The runs below search for the pressure that gives ZrO2 (P4_2/nmc) a Grüneisen parameter of 1.773, allowing 0.010 either way. They were done with PBEsol in VASP. The settings covered by the runs are 0, 5, 10, 15 and 20 GPa. No other settings can be checked with this data.

At 0 GPa, the first calculation gives 2.017. The first run used a setting at one end of the available range, and its value came out too high. Only settings on one side of it remain, so the next run uses 5 GPa. It gives 1.919. The direction was right, but the step was too short. The next run, at 10 GPa, gives 1.843. The last two runs define a straight line that meets the target at about 14.6 GPa. The nearest setting available is 15 GPa, where the calculation gives 1.779. That lies close enough to the target of 1.773, so no further runs are needed.